In this exercise, the transverse speed of sound of 13 crystals that contain palladium is calculated one at a time with PET-OMat-S in UPET until one comes within 0.07 km/s of 2.87 km/s. The table below lists the volume per atom of every candidate, taken from earlier calculations.

| candidate | structure | volume per atom (Å³) |
|---|---|---|
| HfPdBi | I4mm | 22.13 |
| CuAuPd2 | P3m1 | 15.23 |
| Mn2Fe2Co10NiPd | I4/mmm | 11.35 |
| AlPd | CsCl type | 14.56 |
| PdPt3Si4 | Pm | 15.26 |
| Pd4Si3Ge | Cmc2_1 | 15.47 |
| Pd3Pt3Si2Ge | Pm | 15.00 |
| MnCoPd2 | C2/m | 14.05 |
| Co2Ni2Pd | R-3m | 11.89 |
| Mn2CoPd | P4/mmm | 13.47 |
| In4CuPd | I422 | 20.59 |
| Fe6CoPd | Amm2 | 12.25 |
| MnFe2Ni2Pd3 | Amm2 | 13.39 |

For crystals that contain palladium, the volume per atom and the transverse speed of sound mostly move in opposite directions in earlier results, with a larger volume per atom going with a lower transverse speed of sound. The choice below follows this. The search begins with PdPt3Si4, whose transverse speed of sound is 1.92 km/s. Too low. A smaller volume per atom is needed, so Mn2Fe2Co10NiPd (11.35 Å³) is next, giving 2.96 km/s. Drawing a straight line through the last two results gives a volume per atom of about 11.69 Å³. The closest remaining candidate is Co2Ni2Pd, at 11.89 Å³, which gives 3.05 km/s. The result for Co2Ni2Pd moved away from the target, against the rule of thumb, so volume per atom is not all that counts. The search goes on. With the value above the target, Fe6CoPd is chosen for its larger volume per atom of 12.25 Å³. It yields 2.90 km/s. The result for Fe6CoPd is 2.90 km/s, which meets the target. That makes four runs in all.